### Exercise: adjusting the biaxial strain in the (001) plane to set the mean nearest-neighbour distance of ZrVW (Imma)

We look for the biaxial strain in the (001) plane that brings the mean nearest-neighbour distance of ZrVW (Imma) to 2.7975 Å, with a tolerance of 0.0020 Å, using PBE calculations in VASP. Calculations are possible at -1.5, -1, -0.5 and 0 %, but not at any setting in between.

A first run at 0 % yields 2.8022 Å. The current value is too high, and stretching a crystal usually moves its atoms apart. This points towards -0.5 %, where the result is 2.7975 Å. That is within the tolerance, so the search finishes after two runs.